Band gap among crystals that contain oxygen

Our aim was to find a candidate among 11 crystals that contain oxygen with a band gap within 0.20 eV of 3.00 eV. The calculations were done one crystal at a time in Quantum ESPRESSO 7.5 with PBEsol. Here are the formation energies of all the candidates, as found in earlier calculations.

```
candidate	structure	formation energy (eV/atom)
GeSiO3	cubic perovskite	-1.8495
Y6TaNbO14	C2/m	-3.4794
MnAsO3	R3m	-1.3637
SrCaO2	P-6m2	-2.8201
Zr3SiO4	Imm2	-2.2177
Mn4Fe4CO	Pmmm	-0.0294
La4ZrHf2O12	R-3	-3.5851
AlCuW2O8	P2	-2.1197
YAl2GaO6	R3	-2.8677
RbLaPb2O6	P4/mmm	-1.6093
SiO2	Ima2	-2.8729
```

Previous results for crystals that contain oxygen suggest that the formation energy and the band gap tend to move in opposite directions: a higher formation energy mostly means a smaller band gap. We let this guide our choice. We started with RbLaPb2O6, which gives 0.00 eV. The value is below the target, so we picked SiO2, which has a lower formation energy (-2.8729 eV/atom). Its result is 5.73 eV. The linear estimate from the last two results is a formation energy of about -2.2709 eV/atom. We chose Zr3SiO4, the nearest of those left at -2.2177 eV/atom, and got 0.00 eV. Following a straight line through the last two points, the target should be at a formation energy of roughly -2.5607 eV/atom. SrCaO2 (-2.8201 eV/atom) is the closest remaining candidate, and it gives 3.04 eV. So this is the crystal we were looking for.